Adjustment of strain along [001] under uniaxial stress to reach the required volume per atom of AlGaAsN (Pmm2)

Calculations with PBEsol in Quantum ESPRESSO were run to find the strain along [001] under uniaxial stress that brought the volume per atom of AlGaAsN (Pmm2) to 15.88 Å³ within 0.01 Å³. The calculations could be set up at -3, -2, -1 and 0 % and at no other settings.

A first calculation at 0 % returned 16.01 Å³. It was known that stretching a crystal usually gives it more volume. As the current value was too high, the search moved to -2 %, which gave 15.93 Å³.

A straight-line estimate through the last two results gave roughly -3.2 %. Rounded to the nearest available setting, -3 %, this yielded 15.88 Å³. That value lay within the tolerance, and the search was closed.